Setting strain along [100] under uniaxial stress for a target maximum atomic spin moment in Co2CuAg3Sn2 (Amm2)

The question is at which strain along [100] under uniaxial stress the maximum atomic spin moment of Co2CuAg3Sn2 (Amm2) reaches 1.200 μB, within 0.008 μB. Calculations with PBEsol in the unnamed code answer it. Each run must use one of the settings -3, -1.5, 0, +1.5 and +3 %.

At 0 % the result is 1.219 μB. The target is lower. With one run only, the way to go is unclear. The next run is at +1.5 %. It gives 1.251 μB.

A linear estimate from the last two runs puts the target near −0.9 %. The run is made at −1.5 %, the closest setting. The result is 1.178 μB. No available setting meets the target of 1.200 μB. The two neighbouring settings −1.5 % and 0 % bracket it. Both results fall outside the tolerance. The nearest is 0 %, which gives 1.219 μB. Linear interpolation puts the target near −0.7 %.